Among 8 crystals of space group R-3m that contain nitrogen, which one has a maximum zone-centre phonon frequency without LO shift of 526 cm⁻¹ to within 3 cm⁻¹? We calculate the maximum zone-centre phonon frequency without LO shift with PET-OMat-S in UPET, taking one candidate at a time.

For each candidate, the mean nearest-neighbour distance is already known from earlier calculations, and we list it below.

\begin{tabular}{lr}
\hline
candidate & mean nearest-neighbour distance (Å) \\
\hline
Zr3TaN4 & 2.2598 \\
In3BN4 & 2.2000 \\
HfNb6N7 & 2.2194 \\
Ti3NbN4 & 2.1355 \\
InAlN2 & 2.1554 \\
ZrNb6N7 & 2.2237 \\
Ta2Nb3N5 & 2.2012 \\
TiNb6N7 & 2.2003 \\
\hline
\end{tabular}

For crystals of space group R-3m that contain nitrogen, earlier results indicate that the maximum zone-centre phonon frequency without LO shift is mostly lower where the mean nearest-neighbour distance is larger. The choice of candidates follows this trend.

The search opens with Zr3TaN4, which gives 513 cm⁻¹.

To raise the value, the next candidate is HfNb6N7, with a smaller mean nearest-neighbour distance, namely 2.2194 Å. Its result is 536 cm⁻¹.

A linear estimate based on the last two points places the target at a mean nearest-neighbour distance of roughly 2.2370 Å. We therefore calculate ZrNb6N7, whose mean nearest-neighbour distance of 2.2237 Å is closest, and obtain 526 cm⁻¹.

With this value inside the tolerance, the search is complete after three runs, and this crystal is the one sought.